This entry searches 11 crystals of three elements for a bulk modulus of 131.8 GPa, allowing a deviation of 6.0 GPa. Each candidate is calculated separately with SevenNet-0+D3(BJ) in SevenNet 0.13.0. Earlier calculations provide the volume per atom for every candidate. These values are given in the following table.

```
candidate         structure  volume per atom (Å³)
YTaO4                  P2_1                  12.0
CsRb3H4               Pm-3m                  28.2
Sn3CO8                   C2                  12.7
In3BiO6                  R3                  13.8
NaGaO2               Pna2_1                  13.3
YScN2                P4/mmm                  13.0
Bi3SbSe6                R3m                  27.8
CsSnI3     cubic perovskite                  46.7
Hf3SeS5                  Cm                  21.8
CaZnCl4                P2/m                  24.2
PtSn2S6                C2/m                  20.7
```

Earlier results for crystals of three elements show that those with a larger volume per atom mostly have a lower bulk modulus. This guides the choice of candidates.

For CsSnI3, the first candidate, the calculation yields 15.7 GPa.

A smaller volume per atom is called for, as the last value was too low. For CsRb3H4, with a volume per atom of 28.2 Å³, the calculation gives 14.7 GPa.

For CsRb3H4, the value departs from the target rather than approaching it, which shows that the volume per atom is not all that matters. The search goes on. As the result falls short of the target, the next candidate should have a smaller volume per atom. YTaO4, with 12.0 Å³, gives 159.1 GPa.

A straight line through the preceding two results points to a volume per atom of about 15.1 Å³. The candidate nearest this value is In3BiO6 (13.8 Å³), for which 135.7 GPa is obtained.

Its value lies within the tolerance, and this crystal is accordingly the one that was sought. The search required four runs.